K3IO (Pm-3m): pressure required for a specified volume per atom

For K3IO (Pm-3m), the pressure is varied until the volume per atom reaches 25.572 Å³ within 0.200 Å³. All runs use PBEsol in VASP. The workflow accepts 0, 2, 4 and 6 GPa as settings and no others.

The search starts at 0 GPa, where the result is 29.246 Å³. The current value is too high. Since pressure lowers the volume per atom, the next run uses 4 GPa, which gives 25.500 Å³. With this result inside the tolerance, the workflow finishes after two runs. Between the runs, interpolation gives about 3.92 GPa for exactly 25.572 Å³.